**Search of sheets that contain selenium for a wanted interlayer binding energy**

For 8 sheets that contain selenium, the aim was to find one with an interlayer binding energy of 0.29 J/m², within 0.01 J/m². The interlayer binding energy was obtained one candidate at a time, with PBE+D3(BJ) in VASP 6.6.1.

For each candidate the layer spacing was known beforehand from earlier calculations, as shown in the following table.

| candidate | form | layer spacing (Å) |
|---|---|---|
| MoSe2 | turned 180°, Se over Mo | 6.383 |
| GaSe | parallel, Se over Ga | 7.954 |
| Ga2TeSe | parallel, Te over Se | 8.853 |
| TiTeSe | parallel, Se over Te | 6.916 |
| Al2TeSe | parallel, Se over Te | 8.993 |
| BiSbSe3 | parallel, Se over Sb | 9.790 |
| ZrSeS | turned 180°, Se over Zr | 5.990 |
| PtSeS | turned 180°, Se over Se | 5.197 |

For sheets that contain selenium, a larger layer spacing has been found in earlier results to go mostly with a lower interlayer binding energy. The choice was guided by this.

First, Ga2TeSe was calculated, with a result of 0.19 J/m².

Too low, so the search moved to a smaller layer spacing, choosing GaSe at 7.954 Å. It gave 0.29 J/m².

This lies within the tolerance, and the search was stopped after two runs, with this crystal as the result.